Among 8 lithium-doped crystals that contain gold, a crystal is sought whose substitution energy lies within 0.060 eV of 1.814 eV. The substitution energy is obtained candidate by candidate from PBEsol calculations in the unnamed code. The change in volume per atom of each candidate is known from earlier calculations and is listed below.

| candidate | crystal structure | defect | change in volume (%) |
|---|---|---|---|
| AuSn | NiAs type | Li-doped, cell of 32 atoms | -0.709 |
| Ni4CuAuSn2 | R-3m | Li-doped, cell of 32 atoms | 0.431 |
| AuPt | WC type | Li-doped, cell of 36 atoms | -0.845 |
| In2CoAu2 | P3m1 | Li-doped, cell of 30 atoms | -0.774 |
| LaAu | Cmcm | Li-doped, −0.5% biaxial strain in the (001) plane, cell of 24 atoms | 0.442 |
| In2AuSn2 | C222 | Li-doped, cell of 30 atoms | -0.179 |
| AgAu3 | Cu3Au type | Li-doped, cell of 32 atoms | -0.656 |
| CuAuSn2 | P3m1 | Li-doped, cell of 36 atoms | 0.299 |

Earlier results for lithium-doped crystals that contain gold show that those with a larger change in volume per atom mostly have a higher substitution energy, and this guides the choice of candidates.

The search started from Li-doped Ni4CuAuSn2, for which the calculated substitution energy is -0.630 eV. As the value is too low, the search moved to a larger change in volume per atom, taking Li-doped LaAu (0.442 %). The outcome was 1.826 eV. This identifies the crystal sought, and no further candidates need to be examined.